This memo tracks a search on WTe2 (P6_3/mmc). The number of layers is varied until the minimum direct gap is 1.123 eV within 0.005 eV. All runs use rev-vdW-DF2 in VASP. We can run at 1, 2, 3 and 4 layers and at no other setting.

The first run is at 3 layers. It gives 1.043 eV. The value is below target. To find the direction, we run at 4 layers. Result: 1.032 eV.

The change made it worse. We reverse and run at 2 layers. It gives 1.066 eV. The step was too small. Going further, to 1 layer, gives 1.122 eV. That meets the target of 1.123 eV within the tolerance. No further runs are needed.